## Screening crystals of four elements by bulk modulus

The question here is which of 11 crystals of four elements has a bulk modulus of 44.71 GPa, within 7.00 GPa. We calculate the bulk modulus one candidate at a time, with MACE-MPA-0+D3(BJ) in MACE. Earlier calculations give the formation energy of all candidates, collected in the following table.

| candidate | structure | formation energy (eV/atom) |
|---|---|---|
| MgZnSi2O6 | R3 | -2.675 |
| GaInSeS | P-6m2 | -0.565 |
| ZrTiP2Cl2 | Pm | -1.069 |
| KHf2BiO6 | Amm2 | -2.928 |
| Cd4TeSe2S | Cm | -0.528 |
| CaMgPI | R3m | -1.268 |
| Ca6SiGeO2 | Fm-3m | -1.680 |
| Lu2AlGaO6 | P-6m2 | -3.294 |
| SiGe2PbO8 | Cmmm | -1.839 |
| Y2Sc2AlN5 | C2/m | -1.733 |
| YSc2In2N5 | R-3m | -1.136 |

The search draws on a trend seen in earlier results for crystals of four elements: a higher formation energy mostly comes with a lower bulk modulus.

To begin, we calculate Lu2AlGaO6 and obtain 171.53 GPa. The result is above the target. Next is Ca6SiGeO2, whose formation energy is higher at -1.680 eV/atom, and it comes out at 62.84 GPa. A straight line through the last two results puts the target at a formation energy of about -1.411 eV/atom. Of the candidates left, CaMgPI comes nearest with -1.268 eV/atom, and it gives 47.60 GPa. Since the value is within the tolerance, this is the crystal the search was meant to find.